Among 8 films with (0001) faces that contain tungsten, one with a work function of 4.384 eV is wanted. Results within 0.030 eV count as a match. The work function comes from PBEsol calculations in VASP, done for one candidate after another.

Earlier calculations give the mean nearest-neighbour distance for every candidate. We collect them in the following table.

```
candidate      crystal structure                    film  mean nearest-neighbour distance (Å)
Ru3W(0001)              P6_3/mmc                   4.3 Å                                 2.51
Nb2WMo2(0001)               R-3m                  13.8 Å                                 2.66
Ir3W(0001)              P6_3/mmc                  11.0 Å                                 2.64
VWSi4(0001)                    –   8 Å, W at the surface                                 2.47
ReW3(0001)                  R-3m                   5.4 Å                                 2.56
CrWSn4(0001)                   –  10 Å, W at the surface                                 2.77
TiW2(0001)             CdI2 type                   8.2 Å                                 2.57
WPb2(0001)                P6_222                  12.6 Å                                 2.86
```

We use a trend to guide the search. For films with (0001) faces that contain tungsten, earlier results link a larger mean nearest-neighbour distance to a smaller work function in most cases.

I started with Nb2WMo2(0001). The calculation gives 3.951 eV.

Since the value is too low, the search moves to a smaller mean nearest-neighbour distance. The next candidate is ReW3(0001), with 2.56 Å. It gives 4.404 eV.

The result lies within the tolerance. This crystal is the answer, found after two runs.